The question for InBO3 (R-3c) is at which biaxial strain in the (0001) plane its band gap reaches 2.926 eV, within 0.005 eV. We are answering it with PBEsol calculations in VASP 6.6.1. For now, the set of settings we can run is limited to -1.5, -1, -0.5 and 0 %.

At 0 %, the starting point, the result is 2.854 eV. A value that is too low from the very end of the range narrows things down to one side. Our next run therefore used −1 %, and it returned 2.917 eV. The value moved toward the target but fell short, so the next run is further along, at −1.5 %, giving 2.942 eV. The search ends without a match. The target of 2.926 eV falls between the results for −1.5 % and −1 %, two neighbouring settings, yet both miss the tolerance. −1 % comes closest at 2.917 eV, and interpolating linearly puts the target at roughly −1.18 %.